Identifying a crystal among crystals that contain aluminium with a required minimum direct gap

Among 12 crystals that contain aluminium, a crystal with a minimum direct gap of 3.85 eV, within 0.10 eV, is sought. The candidates are calculated individually with LAK in VASP 6.6.1. All calculations start from geometries previously relaxed with r2SCAN. The mean atomic mass of each candidate is already known and is listed below.

| candidate | mean atomic mass (u) |
|---|---|
| Y4AlGaN6 (Cm) | 44.70 |
| LuScAl2O6 (P2_1/c) | 36.99 |
| ZrAl2PbO6 (I-42m) | 44.84 |
| ZnAlGaO4 (Imma) | 32.30 |
| AlIn7AsP7 (Pm) | 70.15 |
| HfAl2PbO6 (I-42m) | 53.56 |
| BaTiAl2O6 (I-42m) | 33.52 |
| AlGa6InSb8 (F-43m) | 95.89 |
| AlIn4N5 (R3m) | 55.63 |
| InAlN2 (Pna2_1) | 42.45 |
| AlGaIn2O6 (Cm) | 42.23 |
| TiAl2PbO6 (I-42m) | 40.50 |

In earlier results for crystals that contain aluminium, the mean atomic mass and the minimum direct gap mostly move in opposite directions, so that a higher mean atomic mass tends to accompany a smaller minimum direct gap. This informs the choice of candidate.

1. The search starts with Y4AlGaN6, and the result is 2.67 eV.
2. Being too low, the last result points to a lower mean atomic mass. ZnAlGaO4, with 32.30 u, is calculated next and gives 4.27 eV.
3. A linear estimate places the target at a mean atomic mass of about 35.55 u. The closest remaining choice, LuScAl2O6 with 36.99 u, returns 3.86 eV.

This crystal therefore meets the requirement, and the search concludes after three runs.